# Searching crystals of 5 elements for a target shear modulus

This part of the data set looks for a crystal among 11 crystals of 5 elements whose shear modulus is 53.07 GPa, to within 2.00 GPa. Candidates are calculated one after the other with PET-OMAD-S in UPET. The following table lists the candidates together with their mean nearest-neighbour distance, which earlier calculations had already provided.

```
candidate             mean nearest-neighbour distance (Å)
Zn2CdHg3Se3S3 (P31m)                               2.4405
Cd2SiGeAsP3 (P1)                                   2.3472
TaW3Mo2B2P2 (Pm)                                   2.3166
ZnCd7TeSe3S4 (Pm)                                  2.5198
Cs2InAgBr3Cl3 (Cmcm)                               2.8182
ScAlGaBP4 (Pm)                                     2.1837
SiGeSnPb2C3 (P1)                                   2.0986
YSc2Al2InN6 (P1)                                   1.9765
ZnCd2HgSe2S2 (R3m)                                 2.4786
Al2In2SbAs2P (C2)                                  2.4775
CuAgHgSiSe4 (I-4)                                  2.4000
```

The choice of candidates followed a trend seen in earlier results for crystals of 5 elements, where a larger mean nearest-neighbour distance mostly comes with a lower shear modulus.

For Cs2InAgBr3Cl3, the first crystal tried, the result is 11.53 GPa. Since the value lies below the target, the search moves to a smaller mean nearest-neighbour distance and takes CuAgHgSiSe4 (2.4000 Å), which yields 19.69 GPa. The value falls short, so ScAlGaBP4 is calculated next, as its mean nearest-neighbour distance of 2.1837 Å is smaller. This gives 32.66 GPa. The result is too low. A crystal with a smaller mean nearest-neighbour distance is chosen next, namely YSc2Al2InN6, with 1.9765 Å, and the calculation gives 52.21 GPa. With this the search ended, since this crystal meets the target of 53.07 GPa, after four runs in total.